**Electron affinity among films with (001) faces**

Using PBE in PySCF 2.15.1, the electron affinity of 13 films with (001) faces is calculated one candidate at a time until one lies within 0.200 eV of 3.922 eV. The table below lists the band gap of each candidate from earlier calculations.

```
candidate      crystal structure                     film  band gap (eV)
Ba2Sr3O5(001)                  –  13 Å, Ba at the surface          1.564
KF(001)                        –    8 Å, K at the surface          5.234
EuS(001)               rock salt                    5.8 Å          0.315
Sr3Mn2O5(001)                  –  13 Å, Mn at the surface          0.652
Mg2TeSe(001)                   –  12 Å, Se at the surface          0.925
SnS2(001)                  Fd-3m                    7.9 Å          0.907
Sr3Ca2O5(001)                  –  13 Å, Ca at the surface          2.980
Rb2KF3(001)                    –   8 Å, Rb at the surface          4.873
Ge(001)                  diamond          8.6 Å, H-capped          1.139
BaS(001)               rock salt                   16.1 Å          2.175
PbS(001)               rock salt                   12.1 Å          1.320
SrO(001)                       –  13 Å, Sr at the surface          2.721
KNa2F3(001)                    –   8 Å, Na at the surface          4.675
```

Among films with (001) faces, a larger band gap has mostly gone with a smaller electron affinity in earlier results, and the search uses this as a guide.

The search begins with KNa2F3(001). Its electron affinity is 1.847 eV. This lies below the target. With its smaller band gap of 2.175 eV, BaS(001) is calculated next and gives 1.988 eV. The value is too low, so we turn to Sr3Mn2O5(001), whose band gap is smaller at 0.652 eV. Its result is 4.426 eV. A straight line through the last two results puts the target at a band gap of about 0.967 eV. Of the remaining candidates, Mg2TeSe(001) comes nearest (0.925 eV) and gives 4.044 eV. This crystal satisfies the tolerance and is the one looked for, and the search concludes after four runs.